# Band gap as a selection criterion for crystals that contain germanium

The aim is to identify which of 8 crystals that contain germanium has a band gap of 3.37 eV within 0.20 eV. Candidates are calculated one after another with RPBE in GPAW. These calculations were performed on structures that had already been relaxed at the PBEsol level. The following table gives the known mean atomic mass of every candidate.

```
candidate    structure  mean atomic mass (u)
CoPdSiGe            Pm                 66.52
Pd3Pt3Si2Ge        P-6                114.81
Si3Ge3N8           P-6                 29.59
SiGeO4              C2                 27.45
InGeSbSe4        I-4m2                 89.30
HfSi2GeO8         P3m1                 36.27
Si3GeSn2          Imm2                 65.72
Ti2GeSnO6        Fm-3m                 38.31
```

The choice of candidates is guided by earlier results for crystals that contain germanium, in which a higher mean atomic mass mostly goes with a smaller band gap.

1. The search starts with CoPdSiGe, which gives 0.00 eV.
2. This result is below the target, so a crystal with a lower mean atomic mass is taken next: SiGeO4, whose mean atomic mass is 27.45 u. It gives 4.63 eV.
3. A linear estimate from the last two results places the target near a mean atomic mass of 38.08 u. The closest remaining candidate is Ti2GeSnO6, at 38.31 u, which yields 1.31 eV.
4. From the last two results, a linear estimate points to a mean atomic mass of roughly 31.57 u. Among those left, Si3Ge3N8 is closest with 29.59 u. It returns 3.34 eV.

This crystal is therefore accepted as the one looked for, and the search is concluded.